For ScInN2 (C2/m), we search for the share of In replaced by Al that gives a lattice parameter c of 6.17 Å, with a tolerance of 0.02 Å. The calculations use MACE-MPA-0 in MACE 0.3.16. Calculations are limited to this set: 0, 33.3, 66.7 and 100 %.

Starting at 0 %, we obtain 6.45 Å. The first run, at the outermost setting, gave a value that is too high. With that, the search can only move in one direction. Next comes 66.7 %, with a result of 6.17 Å. That is close enough to 6.17 Å, and the search ends after two runs.